The aim is to find a crystal among 13 crystals that contain silicon whose mean nearest-neighbour distance is 2.4366 Å, accurate to 0.0200 Å. Candidates are run one at a time with MACE-MPA-0 in MACE.

Below, each candidate is listed with its known mean atomic mass.

| candidate | structure | mean atomic mass (u) |
|---|---|---|
| Zr3SiO8 | R-3m | 35.81 |
| Ni3PtSiGe3 | Pm | 77.14 |
| RhSi | Pnma | 65.50 |
| Ta2NbSi4Ge2 | C2 | 79.16 |
| TiSi2O6 | I4/mmm | 22.23 |
| Si4GeC3 | Amm2 | 27.63 |
| ZrTa2Si6 | C222 | 69.07 |
| HfRhSi | P-62m | 103.16 |
| Ti2CoNiSi2 | Amm2 | 44.92 |
| Co3MoSi3Ge | R3 | 53.70 |
| Mg3Si2GeAs6 | P31m | 54.27 |
| Si5GeSnC3 | Cm | 36.78 |
| SiGeO4 | P-6m2 | 27.45 |

Earlier results for crystals that contain silicon show that those with a higher mean atomic mass mostly have a larger mean nearest-neighbour distance, which guides the choice. A first calculation, for Si4GeC3, yields a mean nearest-neighbour distance of 1.9657 Å. The value falls short of the target, which points to a higher mean atomic mass. The next candidate is RhSi, with 65.50 u, giving 2.4323 Å. This crystal is the one sought, which ends the search after two runs.